Which of 14 crystals that contain oxygen has a volume per atom of 10.406 Å³ within 0.300 Å³? The volume per atom is calculated with rigid-ion Morse in LAMMPS, one candidate at a time. The known mean atomic mass of the candidates is as follows:

```
candidate,structure,mean atomic mass (u)
TiSnO4,I4_1md,38.4
MgZn2SiO5,P4/nmm,29.2
MgCo3O4,Amm2,33.1
CoSnO3,R32,45.1
Li2ZrNiO4,C2/m,28.5
Mg3ZnSiGeO8,P3m1,26.2
LiCrO2,R-3m,22.7
ZnNi3O4,Pm-3m,38.2
GeO2,P6_422,34.9
MgNiO2,C2/m,28.7
SrSnO3,I4/mcm,50.9
ZrZnO3,C2/m,40.9
Ti2GeO6,C222,29.4
MnFe2O4,F-43m,32.9
```

Since earlier results for crystals that contain oxygen show that a higher mean atomic mass mostly goes with a larger volume per atom, the choice follows this trend.

The search begins with MgNiO2, with a volume per atom of 9.356 Å³. Too low. The next candidate has a higher mean atomic mass: MnFe2O4, at 32.9 u, gives 10.789 Å³. This is too high, so a crystal with a lower mean atomic mass follows: Ti2GeO6 (29.4 u), which gives 18.474 Å³. The result for Ti2GeO6 moved away from the target, against the rule of thumb, so the mean atomic mass is not all that counts. The search continues. A lower mean atomic mass should lower the result, so MgZn2SiO5 (29.2 u) is calculated next, giving 10.495 Å³. It is thus the crystal sought, identified after four runs.